Search among crystals of space group F-43m that contain oxygen for a set shear modulus

Target: a shear modulus of 43 GPa, within 3 GPa, for one of 10 crystals of space group F-43m that contain oxygen. Calculations are done one at a time with SevenNet-0 in SevenNet 0.13.0.

Each candidate already has a calculated volume per atom. These are:

```
candidate   volume per atom (Å³)
MgZnAl4O8                  9.747
BaSrHfTiO6                13.567
ZnIn4CdO8                 13.899
CaMgRh4O8                 12.321
ZrSiO4                    23.991
ZnGa4CdO8                 11.393
ZnCuO2                    12.050
InAgIr4O8                 13.224
SiPbO4                    25.043
ZnAl4CdO8                 10.327
```

Guide for the choice: in earlier results for crystals of space group F-43m that contain oxygen, a larger volume per atom mostly comes with a lower shear modulus. Beginning with BaSrHfTiO6 gives 95 GPa. Since the value is too high, a crystal with a larger volume per atom is chosen next. This is ZrSiO4, with 23.991 Å³, and it gives 19 GPa. To bring the value up, ZnIn4CdO8 is chosen (volume per atom 13.899 Å³, smaller). Result: 42 GPa. Match found. The search ends with this crystal.